This memo records a search among 11 crystals of space group P31m for a Debye temperature of 160.96 K within 20.00 K, calculating one candidate at a time with PET-OMAD-S in UPET 0.3.1. Known mean nearest-neighbour distances of the candidates, from earlier calculations, are as follows.

| candidate | mean nearest-neighbour distance (Å) |
|---|---|
| GaIn5P6 | 2.466 |
| Al6AsP2N3 | 2.035 |
| Cd3Hg3TeSe2S3 | 2.574 |
| Sc5AlN6 | 2.049 |
| MgZn5Te3S3 | 2.426 |
| CdHg5Te6 | 2.818 |
| Zn2CdHg3Se3S3 | 2.440 |
| SiGe6Sn5 | 2.539 |
| GaIn5As6 | 2.560 |
| ZnHg5Te6 | 2.743 |
| GaIn5N6 | 2.069 |

For crystals of space group P31m, earlier results show that those with a larger mean nearest-neighbour distance mostly have a lower Debye temperature. The next candidate is chosen on this basis.

The search starts with GaIn5As6, which gives 236.68 K. To bring the value down, a crystal with a larger mean nearest-neighbour distance is taken: Cd3Hg3TeSe2S3, at 2.574 Å. Its result is 160.13 K. This crystal satisfies the requirement, so no further candidates are checked. Total: two runs.